Here I looked for the strain along [001] under uniaxial stress that gives C (diamond) a minimum direct gap of 5.542 eV, allowing a deviation of 0.040 eV. All runs used PBE in Elk 10.4.9. The structures were not relaxed with the same method. That step had been done with PBEsol beforehand. One thing to be aware of is that the setting cannot be varied freely. Runs are possible at -3, -2, -1 and 0 % and at no other values.

The first run, at −1 %, gives 5.435 eV.

The value is too low, but a single run cannot show which way the setting should change. A second run at −3 % gives 5.065 eV.

Drawing a straight line through the last two results puts the target at roughly −0.4 %. The closest setting I could use is 0 %, and it gives 5.620 eV.

No setting hits the target. The results for −1 % and 0 %, which are neighbours in the range, bracket 5.542 eV, but neither is within the tolerance. The closer of the two is 0 %, at 5.620 eV. A straight line between them reaches 5.542 eV at about −0.4 %.

Here are the same runs again as a table, in the order they were done.

```
strain (%)  minimum direct gap (eV)
−1                            5.435
−3                            5.065
0                             5.620
```